Among 9 crystals of space group P3m1 that contain sulfur, a crystal with a bulk modulus of 71.0 GPa (tolerance 1.0 GPa) was sought. Each candidate was calculated in turn with PET-MAD-S 1.6+D3(BJ) in UPET.

From earlier calculations, the mean nearest-neighbour distance was available for every candidate:

```
candidate	mean nearest-neighbour distance (Å)
In4TeSeS2	2.6360
HfSn4Se2S8	2.5863
Sn3Se2S4	2.6083
TiSn4Se2S8	2.5630
ZrSn4Se2S8	2.5917
Zn3HgS4	2.3457
ZnHgS2	2.3787
Sn4SeS7	2.5843
TiSn3Se4S4	2.5861
```

The candidates were ordered using a trend found in earlier results for crystals of space group P3m1 that contain sulfur: those with a larger mean nearest-neighbour distance mostly had a lower bulk modulus.

A first calculation for Sn4SeS7 returned 39.6 GPa.

With the result too low, the search moved to a smaller mean nearest-neighbour distance: Zn3HgS4 (2.3457 Å), which gave 71.6 GPa.

This crystal satisfied the criterion, and the search was closed.